This section searches 12 crystals that contain lead for a mean nearest-neighbour distance of 2.54 Å, within 0.03 Å. Each candidate is calculated in turn with LDA in VASP 6.6.1.

Each candidate appears below with its known mean atomic mass.

| candidate | structure | mean atomic mass (u) |
|---|---|---|
| CdPbTe2 | R3m | 143.70 |
| La2GaAg4Pb | R-3m | 123.28 |
| Si5Pb | P-1 | 57.94 |
| Sr2HfPbO6 | Amm2 | 65.69 |
| Pb4TeSe3 | Imm2 | 149.16 |
| Cs2SnPbI6 | P4/m | 135.31 |
| SiSnPbC | P3m1 | 91.50 |
| Pb2SeS | C2/m | 131.36 |
| Ge3Pb | C2/m | 106.27 |
| Pb2SeS | C2/c | 131.36 |
| Pb4Te2SeS | C2/m | 149.38 |
| V6SnPb | Pm-3 | 78.95 |

For crystals that contain lead, earlier results link mean atomic mass and mean nearest-neighbour distance. A higher value of one mostly comes with a higher value of the other. The choice of candidates follows this.

The first run is for Sr2HfPbO6. It gives 2.15 Å.

The result is too low. So the search turns to a higher mean atomic mass. The choice is Ge3Pb, at 106.27 u. Its result is 2.52 Å.

The tolerance is met. The search ends after two runs.